## Finding a crystal with a target minimum direct gap among crystals of space group Cm

This search goes through 11 crystals of space group Cm to find one whose minimum direct gap is 0.98 eV, within 0.03 eV. Candidates are run one at a time with r2SCAN+D3(BJ) in GPAW.

The following table gives the formation energy for each candidate, as obtained in earlier calculations.

| candidate | formation energy (eV/atom) |
|---|---|
| ScSb3Te2Se4 | -0.6482 |
| AlIn7Te8 | -0.4479 |
| AlIn7S8 | -0.8018 |
| GaSb3Te2Se4 | -0.2582 |
| Al8Se5S3 | -0.9021 |
| PtSn3Se2S6 | -0.5423 |
| Ga4TeSe3 | -0.6065 |
| GaIn5Te3Se3 | -0.5432 |
| Al8Te2Se3S3 | -0.7712 |
| ZrHfSe3S | -1.6537 |
| GaIn5Se6 | -0.6631 |

The search is guided by a trend seen in earlier results for crystals of space group Cm. Those with a higher formation energy mostly have a smaller minimum direct gap. The search begins with Al8Se5S3, whose minimum direct gap is 1.75 eV. Since the value is too high, we pick GaSb3Te2Se4, whose formation energy is higher at -0.2582 eV/atom. The calculation gives 0.57 eV. A straight line through the last two results puts the target at a formation energy of about -0.4819 eV/atom. Of the candidates left, AlIn7Te8 comes nearest (-0.4479 eV/atom), and it gives 0.92 eV. A linear estimate based on the last two results points to a formation energy of about -0.4804 eV/atom. The nearest candidate still available is PtSn3Se2S6, with -0.5423 eV/atom. It gives 0.96 eV. This crystal therefore meets the target of 0.98 eV, and the search is complete after four runs.